### Searching among crystals of space group Im-3m for a given density

Here the search runs over 9 crystals of space group Im-3m. The aim is a density of 8.400 g/cm³, within 0.080 g/cm³, and each candidate is calculated separately with HSE06 in the unnamed plane-wave code. The table below gives the mean atomic mass of each candidate, which is known beforehand.

| candidate | mean atomic mass (u) |
|---|---|
| La3LuAl4O12 | 44.6 |
| Al4Ni3Ag | 49.0 |
| Hf3VCo4 | 102.8 |
| HfV3Co4 | 70.9 |
| InNi4Ge3 | 70.9 |
| GaNi4Ge3 | 65.3 |
| Al3Ni4Ge | 48.5 |
| AlNi4Ge3 | 60.0 |
| MnNi4Ge3 | 63.4 |

Within crystals of space group Im-3m, earlier results show a higher mean atomic mass mostly paired with a higher density, and this is what guides the choice here. The search starts with AlNi4Ge3. Its density is 8.179 g/cm³. The value falls short, so we pick GaNi4Ge3, whose mean atomic mass is higher at 65.3 u. It yields 8.812 g/cm³. A straight line through the last two points meets the target at a mean atomic mass of about 61.9 u. The nearest candidate left, MnNi4Ge3 with 63.4 u, gives 8.561 g/cm³. At this point the search ends without a match. The results so far, together with the rule that guided the search, indicate that the crystal we want should have a mean atomic mass between 60.0 u and 63.4 u. None of the untried candidates falls in that range. The closest result came from MnNi4Ge3, at 8.561 g/cm³.